### GaInSe2 (I4/mcm): finding the biaxial strain in the (110) plane that gives the wanted volume per atom

The question is at which biaxial strain in the (110) plane the volume per atom of GaInSe2 (I4/mcm) reaches 27.08 Å³, within 0.05 Å³. I answered it with calculations using PET-OMat-S in UPET 0.3.1. Keep in mind that calculations could only be done for -1.5, -0.75, 0, +0.75 and +1.5 %.

At -1.5 %, the first calculation comes out at 26.30 Å³.

Given that stretching a crystal usually gives it more volume and that the result is too low, 0 % is next. That run returned 26.81 Å³.

From a linear estimate through the last two runs, the target should be near +0.79 %. The closest available setting, +0.75 %, gives 27.08 Å³.

That matches 27.08 Å³ within tolerance, so the search is done.